Finding a crystal with a target change in volume per atom among point defects in crystals that contain selenium

The task is to pick out, from 9 point defects in crystals that contain selenium, one that has a change in volume per atom of −1.74 % within 0.20 %. We calculate the change in volume per atom for a single candidate at a time with PET-OMat-S, run in UPET.

The distance to the site's neighbours of each candidate is already known from earlier calculations, and the table below lists it.

| candidate | crystal structure | defect | mean distance to neighbours (Å) |
|---|---|---|---|
| Cu3Se2 | P-42_1m | 12.5% P | 2.334 |
| BaTiH2Se2 | Pmm2 | Bi-doped, cell of 24 atoms | 2.883 |
| MgPbSe2 | R-3m | Sb-doped, cell of 28 atoms | 2.902 |
| FeSe | NiAs type | 12.5% As | 2.511 |
| Hg4SeS3 | P-43m | I-doped, cell of 32 atoms | 3.104 |
| Cu2ZnSnSe4 | I-42m | Sb-doped, cell of 32 atoms | 2.622 |
| Zn5CdSe2S4 | P3m1 | P-doped, cell of 36 atoms | 2.348 |
| Hg4TeSe3 | P3m1 | Ag-doped, cell of 32 atoms | 2.716 |
| La2SeO2 | P-3m1 | Ti-doped, cell of 30 atoms | 1.962 |

Earlier results for point defects in crystals that contain selenium show that those with a larger distance to the site's neighbours mostly have a larger change in volume per atom as well, and we can use this to guide our choice.

To get started, we calculate FeSe with 12.5% As and obtain −1.52 %.

This is too high, so we next try a crystal with a smaller distance to the site's neighbours: P-doped Zn5CdSe2S4, whose distance to the site's neighbours is 2.348 Å. It gives −0.73 %.

The result for P-doped Zn5CdSe2S4 has moved away from the target, against our rule of thumb, which shows that the distance to the site's neighbours is not all that matters. We continue the search from here. Since the result is too high, the next candidate should have a smaller distance to the site's neighbours. Cu3Se2 with 12.5% P, at 2.334 Å, gives −1.64 %.

That is close enough to −1.74 %, which makes this crystal the one we wanted. We needed three runs to find it.